### Crystals with the rock-salt structure that contain nitrogen: picking a crystal with the desired mean nearest-neighbour distance

There are 9 crystals with the rock-salt structure that contain nitrogen to choose from, and the goal is a mean nearest-neighbour distance of 2.261 Å within 0.010 Å. Candidates are calculated in turn with TPSS in VASP. For each candidate the mean atomic mass is already available, as listed here.

\begin{tabular}{lr}
\hline
candidate & mean atomic mass (u) \\
\hline
MoN & 54.98 \\
NbN & 53.46 \\
TaN & 97.48 \\
CeN & 77.06 \\
ZrN & 52.62 \\
AlN & 20.49 \\
VN & 32.47 \\
TiN & 30.94 \\
InN & 64.41 \\
\hline
\end{tabular}

In earlier results for crystals with the rock-salt structure that contain nitrogen, the mean atomic mass and the mean nearest-neighbour distance mostly rise together. A higher mean atomic mass therefore points to a larger mean nearest-neighbour distance, and that guides the choice.

The first candidate is VN, with a mean nearest-neighbour distance of 2.056 Å.

Since the value falls short, a candidate with a higher mean atomic mass comes next. That is CeN (77.06 u), which gives 2.517 Å.

The straight line through the two most recent results crosses the target at a mean atomic mass of about 52.30 u. ZrN, at 52.62 u, is the closest candidate left and gives 2.296 Å.

After three runs, the search ends without a match. Going by the results so far and the rule that guided the search, the crystal we want should have a mean atomic mass between 32.47 u and 52.62 u, but none of the untried candidates falls in that window. The closest result was that of ZrN, at 2.296 Å.